### Finding the share of S replaced by P that gives LaS (rock salt) the wanted density

The question is at which share of S replaced by P the density of LaS (rock salt) reaches 5.761 g/cm³, within 0.030 g/cm³. I answer it with PET-OMAD-S calculations in UPET. Runs are available only at 0, 25, 50, 75 and 100 %.

The first run, at 100 %, gives 5.238 g/cm³.

I began at one end of the available settings. The value was too low, so the only settings left to try were on one side, and I continued with 75 %. It gave 5.354 g/cm³.

Since the change went the right way but fell short, the next setting is 25 %, further along. Result: 5.643 g/cm³.

The straight line through the last two results meets the target at about 5 %. At 0 %, the closest setting, the result is 5.748 g/cm³.

This is close enough to the target of 5.761 g/cm³, and the search ends after four runs.